Among 12 crystals that contain iron, the search is for a crystal with a density of 8.377 g/cm³, within 0.100 g/cm³, and the candidates are taken one by one and calculated with PBE using VASP 6.6.1. For all candidates the mean atomic mass is known in advance, as the following table shows.

```
candidate,structure,mean atomic mass (u)
Fe5Pd,P-3m1,64.3
LaSc2FeO6,R32,38.1
FeRu,CsCl type,78.5
MnFeNi2,I4/mmm,57.0
Mn3Fe2Ni5,P4/mmm,57.0
InFe2Co4Sb,R-3m,73.0
Fe2CuAuSb2,P-4m2,102.6
MnFe2Co4Ni5,Pmm2,58.0
MnFe2Ni3,P4/mmm,57.1
CrFeBSb,Pmn2_1,60.1
SrFe4Sb12,Im-3,104.2
Fe3Co2Pt,P2/m,80.1
```

For crystals that contain iron, earlier results indicate that a higher mean atomic mass mostly comes with a higher density. This relation is used to direct the search.

The search opens with InFe2Co4Sb, for which the density comes to 9.012 g/cm³. Because the value exceeds the target, CrFeBSb is tried next, since its mean atomic mass of 60.1 u is lower. It returns 7.250 g/cm³. The last two results, joined by a straight line, point to a mean atomic mass of about 68.4 u. The search therefore continues with Fe5Pd, whose mean atomic mass of 64.3 u is the closest among those left, and obtains 8.391 g/cm³. With this result, the crystal in question is identified as the one that was sought, after three runs in total.